### Biaxial strain in the (100) plane as a control on the minimum direct gap of GeO2 (rutile)

Using PBE in GPAW, we look for the biaxial strain in the (100) plane that brings the minimum direct gap of GeO2 (rutile) to 1.137 eV, allowing a tolerance of 0.010 eV. No settings other than 0, +0.8, +1.6 and +2.4 % were considered in the runs.

The first run, at +2.4 %, gives 0.850 eV.

With the extreme setting already giving too low a value, the search can only proceed in one direction. The next run therefore uses +0.8 %, and the value it gives is 1.022 eV.

Fitting a straight line to the last two results gives an estimate of about −0.27 %. The nearest available choice is 0 %, where the calculation returns 1.137 eV.

This meets the target of 1.137 eV within the tolerance, which concludes the search after three runs.